The question was at which biaxial strain in the (100) plane the volume per atom of AlInSbAs (Pmm2) would reach 28.54 Å³, within 0.10 Å³. Calculations with PBE in GPAW were used to answer it. Only the settings -3, -1.5, 0, +1.5 and +3 % were open to calculation.

Starting at 0 %, the calculation gave 29.37 Å³. The current result was too high. As stretching a crystal usually gives it more volume, the setting was moved to -3 %, where the value came out at 28.24 Å³.

The last two runs, joined by a straight line, pointed to about -2.2 %. The next run was therefore made at -1.5 %, the nearest setting available, and gave 28.79 Å³. Neither of the neighbouring settings -3 % and -1.5 % gave a result within the tolerance, although the target of 28.54 Å³ lay between them. Of the two, -1.5 % was closer, with 28.79 Å³. By a straight line between the results, the target corresponded to about -2.2 %.